Among 13 crystals of four elements, the aim is to find one whose longitudinal speed of sound is 3.864 km/s, within 0.100 km/s. Each candidate is calculated in turn with PBE using VASP 6.6.1. The table below lists the mean nearest-neighbour distance of every candidate, taken from earlier calculations.

```
candidate           mean nearest-neighbour distance (Å)
Zn2HgTe2Se (I-4m2)                               2.6396
Li3Al2GaO6 (P31m)                                1.7960
HfAl2PbO6 (P4/mmm)                               1.9980
BaIn2SbP (P6_3mc)                                2.9072
SnPb2SeS2 (P3m1)                                 2.9847
NbInPb2O6 (Amm2)                                 2.0492
MgAlGaSe4 (R3m)                                  2.5021
KAg2PS4 (I-42m)                                  2.3450
ZnCdGe2O6 (R3)                                   1.9510
MgHg2Te2Se (P3m1)                                2.7450
Mg3TeSeS (P3m1)                                  2.5693
LiMgOs2O6 (R32)                                  1.9592
Al5As2PN2 (R3m)                                  2.1404
```

In earlier results for crystals of four elements, mean nearest-neighbour distance and longitudinal speed of sound have mostly moved in opposite directions, a larger mean nearest-neighbour distance going with a lower longitudinal speed of sound. This helps decide which candidate to try.

1. The first candidate is ZnCdGe2O6, with a longitudinal speed of sound of 4.982 km/s.
2. To bring the value down, a crystal with a larger mean nearest-neighbour distance is chosen: KAg2PS4, at 2.3450 Å. It gives 3.846 km/s.

This is the crystal the search was looking for, found after two runs.